What strain along [1-100] under uniaxial stress puts the transverse strain of TaNbN2 (P321) at -0.5 %? Within 0.1 % is good enough. We try settings one by one with SevenNet-l3i5 in SevenNet. Runs are possible at -1.5, -0.75, +0.75 and +1.5 %. That's the full list.

Let's begin at +0.75 %. We get -0.2 %. So far the value is too high. We know that a crystal that is stretched in one direction usually shrinks across it. So the next setting is +1.5 %. It gives -0.5 %. That is close enough to -0.5 %. The search is done after two runs.